Looking through films with (11-20) faces for the right surface energy

We had 12 films with (11-20) faces and wanted one with a surface energy of 1.69 J/m², give or take 0.07 J/m². Each candidate took its own PET-OMat-S calculation in UPET, one after the other.

Earlier calculations had already given us the mean nearest-neighbour distance of all the candidates. They are listed here.

```json
[
  {"candidate": "LiNbO2(11-20)", "crystal structure": "P6_3/mmc", "film": "4.4 Å", "mean nearest-neighbour distance (Å)": 1.952},
  {"candidate": "K4HgP2(11-20)", "crystal structure": "R-3m", "film": "5.6 Å", "mean nearest-neighbour distance (Å)": 2.872},
  {"candidate": "Al4C3(11-20)", "crystal structure": "R-3m", "film": "6.6 Å", "mean nearest-neighbour distance (Å)": 1.958},
  {"candidate": "MnCoPb(11-20)", "crystal structure": "P6_3/mmc", "film": "6.7 Å", "mean nearest-neighbour distance (Å)": 2.639},
  {"candidate": "Hg2PBr(11-20)", "crystal structure": "R3m", "film": "8.7 Å", "mean nearest-neighbour distance (Å)": 2.489},
  {"candidate": "Zn3BeSeS3(11-20)", "crystal structure": "P3m1", "film": "7.5 Å", "mean nearest-neighbour distance (Å)": 2.232},
  {"candidate": "TiTaSi2(11-20)", "crystal structure": "R-3m", "film": "7.2 Å", "mean nearest-neighbour distance (Å)": 2.510},
  {"candidate": "MgZnO2(11-20)", "crystal structure": "R-3m", "film": "9.1 Å", "mean nearest-neighbour distance (Å)": 2.055},
  {"candidate": "GeSn2Te2Se(11-20)", "crystal structure": "P3m1", "film": "4.3 Å", "mean nearest-neighbour distance (Å)": 2.798},
  {"candidate": "TiAl3Cu(11-20)", "crystal structure": "P3m1", "film": "6.2 Å", "mean nearest-neighbour distance (Å)": 2.559},
  {"candidate": "ZnTe(11-20)", "crystal structure": "P6_422", "film": "9.2 Å", "mean nearest-neighbour distance (Å)": 2.640},
  {"candidate": "FeNi(11-20)", "crystal structure": "WC type", "film": "6.3 Å", "mean nearest-neighbour distance (Å)": 2.429}
]
```

Earlier work on films with (11-20) faces had shown that a larger mean nearest-neighbour distance mostly meant a lower surface energy, so we chose accordingly. The search began with Zn3BeSeS3(11-20), at 0.24 J/m². To bring the value up, the next pick had a smaller mean nearest-neighbour distance. It was LiNbO2(11-20), whose mean nearest-neighbour distance was 1.952 Å, and the result was 1.88 J/m². Going by a straight line through the two latest results, we wanted a mean nearest-neighbour distance near 1.984 Å. That pointed to Al4C3(11-20), with 1.958 Å, which gave 1.81 J/m². That was too high, so the next crystal had a larger mean nearest-neighbour distance. It was MgZnO2(11-20), with 2.055 Å, and it gave 1.69 J/m². That result met the target, and we were done after four runs.